**Adjusting the volume per atom of GeSnO4 (P2_1/c) by varying the biaxial strain in the (001) plane**

The aim of this experiment is to find the biaxial strain in the (001) plane at which GeSnO4 (P2_1/c) has a volume per atom of 10.62 Å³, with a tolerance of 0.01 Å³. The runs use rigid-ion Morse in LAMMPS 22 Jul 2025. Within this protocol, a run can be made at each of -1, -0.5, 0, +0.5 and +1 %, and at no setting outside this list.

A first calculation at +0.5 % returns 10.69 Å³. The value so far is too high. Since stretching a crystal usually gives it more volume, the next run moves to 0 %, which gives 10.62 Å³. The deviation from the target is now within the tolerance. The search therefore ends after two runs.